Which of 12 crystals that contain gold has a mean nearest-neighbour distance of 2.59 Å, within 0.01 Å? The mean nearest-neighbour distance is calculated with SG4 in VASP 6.6.1 for one candidate at a time.

For every candidate the mean atomic mass is already known, as listed below.

| candidate | mean atomic mass (u) |
|---|---|
| InAu2SnSb (P3m1) | 150 |
| In2Cu2Au (P3m1) | 111 |
| HfAu7Pt (Imm2) | 195 |
| AuSn (rock salt) | 158 |
| In2AuPd2 (P3m1) | 128 |
| AgAu (CsCl type) | 152 |
| CuAu7 (Fm-3m) | 180 |
| AlAu (P4/nmm) | 112 |
| AlAuSeS (I2_12_12_1) | 84 |
| InAu2PdSb (P3m1) | 147 |
| Nb3Au4 (I4/mmm) | 152 |
| AuSn (NiAs type) | 158 |

Among crystals that contain gold, a higher mean atomic mass has mostly gone with a larger mean nearest-neighbour distance in earlier results, and this guides the search. Calculated first, Nb3Au4 gives 2.82 Å. Next, because the value is too high, comes AlAu, whose mean atomic mass of 112 u is lower. Its result is 2.58 Å. The crystal thus meets the target within the tolerance, and the search ended.